### Locating a target minimum direct gap among crystals of space group P-4m2

Which of the 8 crystals of space group P-4m2 reaches a minimum direct gap of 1.86 eV, within 0.05 eV? To answer this, RPBE+D3 calculations in VASP are run for one candidate at a time. For each candidate, the volume per atom is already known from earlier calculations:

| candidate | volume per atom (Å³) |
|---|---|
| InAlSb2 | 32.6 |
| KLiH2Se2 | 22.8 |
| GeSnC14 | 7.7 |
| AlBP2 | 15.9 |
| GaBP2 | 15.7 |
| Al2SbAs | 26.4 |
| InBP2 | 17.9 |
| B2SbAs | 16.1 |

The choice draws on earlier results for crystals of space group P-4m2: those with a larger volume per atom mostly show a smaller minimum direct gap. First in line is InAlSb2, whose minimum direct gap is 0.47 eV. The value lies below the target, so the search turns to a smaller volume per atom and takes B2SbAs, at 16.1 Å³. This gives 0.92 eV. Too low. Next comes GaBP2, whose volume per atom is smaller, at 15.7 Å³, and its result is 0.81 eV. With GaBP2, the result moves away from the target, so the volume per atom cannot be all that matters. The search proceeds. Since the result is below the target, the next candidate has a smaller volume per atom. The choice is GeSnC14 (7.7 Å³), which gives 1.89 eV. Its value matches the target of 1.86 eV within the tolerance, so the search ends here.